# Finding the share of Al replaced by In that gives YAl3N4 (Cmmm) a chosen density

At which share of Al replaced by In does the density of YAl3N4 (Cmmm) reach 6.73 g/cm³, within 0.10 g/cm³? Calculations with PET-OMat-S in UPET answer this. The choice is limited to 0, 33.3, 66.7 and 100 %, since runs are possible only there.

At 100 %, the first run gives 7.53 g/cm³. At the first setting, which lies at one end of those available, the value is too high. It follows that the next candidate is 33.3 %. This run gives 5.63 g/cm³. A straight line through the last two runs reaches the target at about 72 %. The nearest available setting, 66.7 %, gives 6.80 g/cm³. This meets the target of 6.73 g/cm³ within the tolerance after three runs.